We want to find, among 10 crystals of space group I-42m, one with a band gap of 4.12 eV, give or take 0.10 eV. I calculate the band gap with PBEsol in GPAW for one candidate after the other. We already have the formation energy of each candidate from earlier calculations. I have listed them here:

| candidate | formation energy (eV/atom) |
|---|---|
| KLaHf2O6 | −3.29 |
| TaW14Mo | 0.07 |
| KNa2PS4 | −0.94 |
| BaCaRu2O6 | −1.82 |
| SrCu2SiS4 | −0.92 |
| SrCaTi2O6 | −3.22 |
| SrZrAl2O6 | −3.09 |
| MnIn2AgSe4 | −0.31 |
| Ga3InTe4 | −0.20 |
| LiAlCd2Te4 | −0.52 |

The choice was guided by earlier results for crystals of space group I-42m, where those with a higher formation energy mostly had a smaller band gap. I started with KNa2PS4, which gave 2.45 eV. The result lies below the target. The next candidate was SrZrAl2O6, with a lower formation energy of −3.09 eV/atom, and it gave 2.85 eV. That is too low, so the next candidate has a lower formation energy: KLaHf2O6, with −3.29 eV/atom. It gave 4.05 eV. Since that is close enough to 4.12 eV, this crystal is the one the search was meant to find, and the search ends after three runs.